This section follows a search through 13 crystals that contain iodine for a maximum zone-centre phonon frequency without LO shift of 299.3 cm⁻¹, with a tolerance of 9.0 cm⁻¹, where each candidate was calculated in turn with PBE in Quantum ESPRESSO.

The following table gathers the mean nearest-neighbour distance of the candidates, taken from earlier calculations.

```
candidate         structure  mean nearest-neighbour distance (Å)
KTlI2                P4/mmm                                 3.73
CsTlIBr              P4/mmm                                 3.57
LiI               rock salt                                 3.01
CsTlI2               P4/mmm                                 3.83
TlPbI3     cubic perovskite                                 3.43
GePbI4                 C2/m                                 3.15
Ca3PI3                Pm-3m                                 3.10
CdPbI4               P4/mmm                                 3.36
In3I2Br               P-6m2                                 3.44
Cs5ICl4              P4/mmm                                 3.57
CaMgAsI                Pmm2                                 2.76
RbSrIBr2             P4/mmm                                 3.29
Cs4I3Br               Im-3m                                 3.99
```

Since earlier results for crystals that contain iodine mostly pair a larger mean nearest-neighbour distance with a lower maximum zone-centre phonon frequency without LO shift, candidates were chosen with this in mind. CsTlI2 is taken first, and its maximum zone-centre phonon frequency without LO shift comes to 71.1 cm⁻¹. As the result falls short of the target, CaMgAsI, with a smaller mean nearest-neighbour distance of 2.76 Å, is calculated next and gives 325.9 cm⁻¹. The two most recent results, joined by a straight line, point to a mean nearest-neighbour distance near 2.87 Å, and LiI, with 3.01 Å the closest of those left, gives 118.2 cm⁻¹. No untried candidate lies in the range where the search now points. The results so far, read together with the guiding rule, indicate a mean nearest-neighbour distance between 2.76 Å and 3.01 Å for the wanted crystal, and every candidate not yet computed lies outside it. The search therefore concludes here, with CaMgAsI at 325.9 cm⁻¹ as the closest result.